**The biaxial strain in the (111) plane at which HfPtSi (half-Heusler) attains a chosen in-plane stress**

For HfPtSi (half-Heusler), we searched for the biaxial strain in the (111) plane that brings the in-plane stress to 4.75 GPa, allowing a deviation of 0.50 GPa, using vdW-DF-cx as implemented in SIESTA. Runs are available at -1.5, -0.75, +0.75 and +1.5 % and at no other settings.

Beginning at −1.5 %, we find −4.76 GPa. The value so far is too low. Since more stretching needs more tensile stress, the next run moved to +0.75 %, which gave 2.32 GPa. From a straight line through the last pair of results, the target should be reached near +1.52 %. The nearest setting available to us is +1.5 %, and it yields 4.62 GPa. The result falls within the tolerance, so this setting is the one we keep.

The table below lists all of the runs described above, in the order in which they were carried out.

```
strain (%)  in-plane stress (GPa)
−1.5                        −4.76
0.75                         2.32
1.5                          4.62
```